For TiSi2 (Fddd), the biaxial strain in the (010) plane giving a mean nearest-neighbour distance of 2.4590 Å (within 0.0070 Å) is determined by a series of r2SCAN runs in the unnamed code. Calculations are available for -3, -1.5, 0, +1.5 and +3 % only.

The first calculation, at 0 %, results in 2.5277 Å.

The result is too high, and stretching a crystal usually moves its atoms apart. The next setting is therefore -3 %, for which 2.4593 Å is obtained. The target is thus met within the tolerance after two runs.